**A worked example: screening crystals of space group Cmmm by formation energy**

Our goal is a crystal with a formation energy of -1.8755 eV/atom, within 0.0900 eV/atom, chosen from 10 crystals of space group Cmmm. The calculations use SevenNet-l3i5 in SevenNet, and we run them for one candidate at a time.

Before we begin, it helps to look at the mean nearest-neighbour distance of each candidate. The values come from earlier calculations and are shown below.

| candidate | mean nearest-neighbour distance (Å) |
|---|---|
| Sc5InN6 | 2.25 |
| Ba3HfSn2O9 | 2.26 |
| LuMgScGe2 | 2.71 |
| HfTiO4 | 2.00 |
| ZnCd3F8 | 2.15 |
| PtRuO4 | 1.99 |
| RbKFe4As4 | 2.57 |
| TiGeO4 | 1.93 |
| NbMo3 | 2.72 |
| HfSnO4 | 2.09 |

When we choose among the candidates, a pattern from earlier results helps. In crystals of space group Cmmm, those with a larger mean nearest-neighbour distance mostly also have a higher formation energy.

Our first choice is HfTiO4, and the calculation gives -3.2456 eV/atom. Too low, so next comes Ba3HfSn2O9 with a larger mean nearest-neighbour distance of 2.26 Å, giving -2.5956 eV/atom. The last two results define a straight line, and that line meets the target at a mean nearest-neighbour distance of about 2.55 Å. Of the remaining candidates, RbKFe4As4, with 2.57 Å, is the best match. It gives -0.3281 eV/atom. Here the search stops without a result. If we follow the rule that guided it and look at the values gathered so far, the mean nearest-neighbour distance we are after should be between 2.26 Å and 2.57 Å. No untried candidate sits inside those bounds. Of all the crystals we computed in three runs, Ba3HfSn2O9 came closest, with a value of -2.5956 eV/atom.